Finding the strain along [100] under uniaxial stress at which the effective electron mass of Sr2HfTiO6 (Pmm2) is 1.315 mₑ, within 0.010 mₑ, took several revPBE calculations in SIESTA, which I describe below. Before these calculations, the structures were relaxed with PBEsol. The settings open to us are 0, +0.75, +1.5 and +2.25 %, and no other values can be run.

My starting point was 0 %, and the result there was 1.534 mₑ.

With the first run at the very end of the range and its value too high, there was just one direction left to go. +0.75 % came next and gave 1.408 mₑ.

On a straight line through the previous two points the target falls at about +1.30 %. Taking the nearest setting, +1.5 %, gave 1.346 mₑ.

The change was in the right direction, only too small, so I moved further to +2.25 %. That gave 1.314 mₑ.

Since this lies within the tolerance, the search was complete after four runs.